## Which of the crystals of space group I-42d comes closest to the wanted lattice parameter c

Which of 8 crystals of space group I-42d has a lattice parameter c of 11.197 Å, within 0.090 Å? The lattice parameter c is calculated with vdW-DF3-opt2 in Quantum ESPRESSO, one candidate at a time. For all candidates, the mean atomic mass is known in advance. The values are as follows.

```
candidate,mean atomic mass (u)
Cd2SeS,83.96
AgGaS2,60.43
GaAuS2,82.70
MgSiAs2,50.56
NaGaS2,39.21
GaCuS2,49.35
KGaS2,43.24
MgGeAs2,61.69
```

The choice is guided by earlier results for crystals of space group I-42d. In these, a higher mean atomic mass mostly accompanies a larger lattice parameter c. For the first candidate, Cd2SeS, the calculated lattice parameter c is 12.015 Å. The result exceeds the target. The next candidate should have a lower mean atomic mass, and MgGeAs2, at 61.69 u, is chosen. It yields 11.200 Å. The target was 11.197 Å. This crystal meets it within the tolerance, so the search stops here.